Goal: which of 8 crystals that contain fluorine has a density of states near the Fermi level of 0.459 states/eV per atom, within 0.009 states/eV per atom? Density of states near the Fermi level calculated one candidate at a time, with rev-vdW-DF2 in Quantum ESPRESSO.

Known from earlier runs: the mean nearest-neighbour distance of each candidate. See the table.

| candidate | structure | mean nearest-neighbour distance (Å) |
|---|---|---|
| SnPbSbF | Amm2 | 2.871 |
| CdCuH2F2 | Cmmm | 1.910 |
| CdSiF6 | P4/mmm | 1.848 |
| SnPbPF | Amm2 | 2.638 |
| WBiF | P-6m2 | 2.643 |
| HgF | zinc blende | 2.428 |
| HgF | wurtzite | 2.430 |
| HgF | rock salt | 2.615 |

For crystals that contain fluorine, a larger mean nearest-neighbour distance mostly goes with a higher density of states near the Fermi level. That is from earlier results. We use it to pick the next candidate. First calculation, WBiF: 1.215 states/eV per atom. Over target, so smaller mean nearest-neighbour distance next. Candidate CdCuH2F2, mean nearest-neighbour distance 1.910 Å. Result: 0.238 states/eV per atom. This is below the target, so a crystal with a larger mean nearest-neighbour distance is next: HgF (zinc blende), with 2.428 Å. It gives 0.419 states/eV per atom. From the last two results, a straight line points to a mean nearest-neighbour distance of about 2.542 Å. Ran HgF (rock salt) (2.615 Å): 0.460 states/eV per atom. This crystal is the one we wanted. Search done after four runs.